## The Debye temperature across crystals of space group R-3 and the choice of a candidate

The task is to identify, among 11 crystals of space group R-3, a crystal whose Debye temperature equals 216 K within 20 K. Calculations are performed with r2SCAN in the unnamed code for one candidate at a time. The following table lists the volume per atom of each candidate, as known from earlier calculations.

<table>
<tr><th>candidate</th><th>volume per atom (Å³)</th></tr>
<tr><td>PdPt3Se8</td><td>19.8</td></tr>
<tr><td>Li2NbSbO6</td><td>10.5</td></tr>
<tr><td>Si</td><td>18.2</td></tr>
<tr><td>NaNbO3</td><td>12.8</td></tr>
<tr><td>HfNiO3</td><td>11.2</td></tr>
<tr><td>CoPtCl6</td><td>20.9</td></tr>
<tr><td>Pd3PtSe8</td><td>20.2</td></tr>
<tr><td>CoPtF6</td><td>12.3</td></tr>
<tr><td>LiNbO3</td><td>11.1</td></tr>
<tr><td>La2MnCdO6</td><td>12.9</td></tr>
<tr><td>PdPt3Te8</td><td>24.5</td></tr>
</table>

Among crystals of space group R-3, a larger volume per atom has in earlier results mostly gone together with a lower Debye temperature. The search uses this to decide which candidate to try. For Si, with which the search opens, the result is 656 K. Since the result lies above the target, we turn to a crystal with a larger volume per atom, namely PdPt3Te8 at 24.5 Å³. It gives 204 K. This crystal thus meets the target within the tolerance, which concludes the search after two runs.